At which biaxial strain in the (001) plane does the mean nearest-neighbour distance of GaInSe2 (P4/mmm) reach 2.72 Å, within 0.01 Å? To answer this, we ran PET-OMAD-S calculations in UPET 0.3.1. Keep in mind that results exist only at 0, +1.5, +3 and +4.5 %.

At 0 %, the first result is 2.82 Å. An extreme setting was tried first. The value there is too high. Only one direction is left open. Setting +1.5 % is run next. It yields 2.78 Å. Still short of the target, though moving the right way. Going on to +3 % gives 2.75 Å. Drawing a straight line through the last two results puts the target near +4.5 %. The nearest setting we can use is +4.5 %, with a result of 2.73 Å. That result is within the tolerance, which ends the search.

Below is every run from this entry, sorted by when it was made.

| strain (%) | mean nearest-neighbour distance (Å) |
|---|---|
| 0 | 2.82 |
| 1.5 | 2.78 |
| 3 | 2.75 |
| 4.5 | 2.73 |